## Adjustment of pressure to reach a specified lattice parameter a for CuRh2Se4 (spinel)

This search addresses the pressure at which CuRh2Se4 (spinel) attains a lattice parameter a of 9.94 Å (tolerance 0.02 Å), using GPAW at the r2SCAN level. The accessible settings were limited to 0, 5, 10, 15 and 20 GPa, and no intermediate values were considered.

An initial run at 0 GPa yields 10.33 Å. Because pressure usually shortens the lattice parameters and the current value was too high, 5 GPa was chosen for the next run, giving 10.17 Å. From a straight line through the two most recent results, the target is expected at about 12.2 GPa. At 10 GPa, the nearest available setting, 10.05 Å is obtained. The target is estimated at roughly 14.6 GPa by a straight line through the last two points. The calculation is performed at the nearest available setting, 15 GPa, giving 9.94 Å. The tolerance is therefore satisfied, and the search was completed after four runs.

All runs described above are listed in the table below in the order in which they were performed.

```
pressure (GPa),a (Å)
0,10.33
5,10.17
10,10.05
15,9.94
```